## Finding a crystal with a set effective hole mass among crystals that contain arsenic

The task is to find which of 13 crystals that contain arsenic has an effective hole mass of 0.275 mₑ, within 0.030 mₑ. The effective hole mass is calculated one candidate at a time with r2SCAN in VASP 6.6.1. The table below lists the band gap for each candidate, as known from earlier calculations.

| candidate | band gap (eV) |
|---|---|
| Au3AsSe3 (R3c) | 1.340 |
| AlB2AsP2 (I-4m2) | 0.905 |
| In3As2P (I-4m2) | 0.371 |
| Ga3In3As5P (P1) | 0.458 |
| Al3Ga3AsP5 (Cm) | 1.842 |
| Al4CdAs4Te (R3m) | 1.087 |
| Li6SbAs (P4/mmm) | 1.300 |
| KAs4IO6 (P6/mmm) | 2.970 |
| MgCdGe2As4 (P222_1) | 0.625 |
| In5As2P3 (R3m) | 0.504 |
| SnAsPS6 (R3) | 0.439 |
| Al3InSb2As2 (Cmm2) | 0.883 |
| Al3GaSbAs3 (Amm2) | 0.502 |

The choice is guided by earlier results for crystals that contain arsenic: in those, a larger band gap mostly came with a larger effective hole mass.

I started with Al3GaSbAs3, which gives 0.218 mₑ. The result is below the target. I therefore moved to a crystal with a larger band gap, namely MgCdGe2As4 (0.625 eV), which gives 0.115 mₑ. Against expectation, the result for MgCdGe2As4 is further from the target. The band gap is evidently not the whole story, so the search continues. Since the value falls short, the next candidate is AlB2AsP2, whose band gap of 0.905 eV is larger. The result is 0.288 mₑ. This crystal is the answer, since its result is within the tolerance of the target.